We want to find the strain along [11-20] under uniaxial stress at which SiGe (wurtzite) attains a mean nearest-neighbour distance of 2.3797 Å, to within 0.0020 Å. This is done with a series of calculations using vdW-DF-C09 in SIESTA. Runs can be made at -4.5, -3, -1.5 and 0 %, but not at values in between or beyond these.

Starting at -3 %, we obtain 2.3900 Å. The result up to this point is too high. It is known that stretching a crystal usually moves its atoms apart, so the setting has to be shifted accordingly, and with -4.5 % the calculation gives 2.3792 Å. With this result inside the tolerance, the search stops, having taken two runs in total.